For 8 films with (10-11) faces, the surface energy is computed one by one with EAM using LAMMPS, until a value of 1.73 J/m² within 0.03 J/m² is found.

Values of the mean nearest-neighbour distance are available for all candidates from earlier calculations. They are set out in the following table.

\begin{tabular}{lrrr}
\hline
candidate & crystal structure & film & mean nearest-neighbour distance (Å) \\
\hline
FeNi(10-11) & R-3m & 8.5 Å & 2.482 \\
AgAu(10-11) & R-3m & 10.1 Å & 2.790 \\
AlNi(10-11) & P6/mmm & 7.6 Å & 2.445 \\
Cu3Pd2(10-11) & R-3m & 7.0 Å & 2.536 \\
AlCu4(10-11) & R-3m & 4.5 Å & 2.474 \\
FeCu4(10-11) & R-3m & 8.8 Å & 2.498 \\
AlAg4(10-11) & R-3m & 7.5 Å & 2.786 \\
MgAl2(10-11) & P-3m1 & 10.1 Å & 2.882 \\
\hline
\end{tabular}

Among films with (10-11) faces, those with a larger mean nearest-neighbour distance have mostly been found to have a lower surface energy. The choice is guided accordingly. The first crystal calculated is Cu3Pd2(10-11), with a surface energy of 1.69 J/m². As the value lies below the target, FeNi(10-11) is selected, having a smaller mean nearest-neighbour distance of 2.482 Å. It gives 1.74 J/m². This crystal is accordingly taken as the one that was looked for, and no further crystals are examined.